Search among crystals that contain selenium for a target effective hole mass

Which of 10 crystals that contain selenium has an effective hole mass of 0.09 mₑ, within 0.02 mₑ? The effective hole mass is calculated with PBE in GPAW with local orbitals, one candidate at a time. Geometries come from a prior relaxation with PBEsol. The table gives the minimum direct gap of every candidate from earlier calculations.

| candidate | structure | minimum direct gap (eV) |
|---|---|---|
| ZnGa2Se4 | I-4 | 1.6 |
| In4SeS3 | Pm | 1.5 |
| MgZnSe2 | P3m1 | 1.7 |
| PbSe | rock salt | 0.3 |
| Ga4SeS3 | Pm | 2.1 |
| Al4SeS3 | Pm | 2.0 |
| Zn4TeSe3 | Cm | 1.0 |
| GaCuSeS | Cc | 0.5 |
| FeSeS | Pmn2_1 | 1.1 |
| Mg3Zn2CdSe6 | P3m1 | 1.3 |

Among crystals that contain selenium, those with a larger minimum direct gap have mostly had a larger effective hole mass in earlier results, and the search uses this.

GaCuSeS is calculated first and gives 0.25 mₑ. Too high. Next is a crystal with a smaller minimum direct gap: PbSe, at 0.3 eV. It gives 0.10 mₑ. This meets the target within the tolerance, so the search ends here with this crystal.